# Crystals that contain boron: selection by band gap

Which of 8 crystals that contain boron has a band gap of 1.147 eV, within 0.050 eV? To answer this, the band gap is calculated for one candidate at a time with PBEsol in FLEUR. The crystal structures were relaxed beforehand with rev-vdW-DF2.

Listed below is the mean atomic mass of each candidate, known before the search.

| candidate | structure | mean atomic mass (u) |
|---|---|---|
| B2CS | P3m1 | 16 |
| B2PN | P-6m2 | 17 |
| B2PN | P-3m1 | 17 |
| BN | rock salt | 12 |
| BN | wurtzite | 12 |
| B2AsN | P-6m2 | 28 |
| BP | wurtzite | 21 |
| BP | P6_3/mmc | 21 |

Previous results show a trend within crystals that contain boron: a higher mean atomic mass mostly goes with a smaller band gap. The search uses this to choose.

As a starting point, BP (P6_3/mmc) is calculated, giving a band gap of 0.000 eV.

Since the result falls short of the target, the next candidate is B2PN (P-6m2), with a lower mean atomic mass of 17 u. Its result is 0.000 eV.

Too low a result leads to BN (rock salt), a candidate with a lower mean atomic mass (12 u). The calculation gives 1.163 eV.

That crystal meets the target of 1.147 eV, and the search stops here.